Problem: among 10 crystals of three elements, find one with a density within 0.200 g/cm³ of 7.025 g/cm³. Method: PBEsol, in Quantum ESPRESSO 7.5, calculating one candidate after another.

The mean atomic mass is already known for every candidate, as listed below.

| candidate | structure | mean atomic mass (u) |
|---|---|---|
| MnCdTe2 | P-3m1 | 105.6 |
| Ga3Ir4Si | Im-3m | 125.8 |
| NbCuO3 | R-3 | 40.9 |
| TiZnCu2 | Heusler | 60.1 |
| ZnIn2S4 | spinel | 60.5 |
| NbVN2 | P4/mmm | 43.0 |
| K3MoF6 | Fm-3m | 32.7 |
| NaTaO3 | R-3 | 50.4 |
| CoNiO2 | P4/mmm | 37.4 |
| AlSiP | R3m | 28.7 |

For crystals of three elements, earlier results suggest that the density tends to be higher when the mean atomic mass is higher. We let this guide the search.

We start with Ga3Ir4Si. The calculation gives 15.355 g/cm³. Since the value is too high, we look for a lower mean atomic mass. NbVN2, at 43.0 u, gives 7.440 g/cm³. The linear estimate from the last two results is a mean atomic mass of about 38.7 u. We take CoNiO2, whose mean atomic mass of 37.4 u is nearest, and obtain 7.041 g/cm³. We have found the crystal we were looking for, which ends the search.